At what strain along [001] under uniaxial stress does the minimum direct gap of Zr3HfO8 (P-4m2) reach 4.01 eV, within 0.01 eV? We answer this with PBE calculations in CP2K. The settings open to us are limited to -3, -2, -1 and 0 %.

At 0 % the result is 4.08 eV. Starting from an extreme setting gave a value above the target. That leaves only the settings on one side, and -1 % comes next, at 4.06 eV. From the last two runs, a linear estimate gives roughly -3.5 %. The run at -3 %, the closest available, yields 3.88 eV. Linearly, the target should lie near -1.6 %. The closest setting available is -2 %, and it gives 4.01 eV. This is close enough to 4.01 eV, and the search ends after four runs.

For reference, the table below gives every run in the order it was made.

| strain (%) | minimum direct gap (eV) |
|---|---|
| 0 | 4.08 |
| -1 | 4.06 |
| -3 | 3.88 |
| -2 | 4.01 |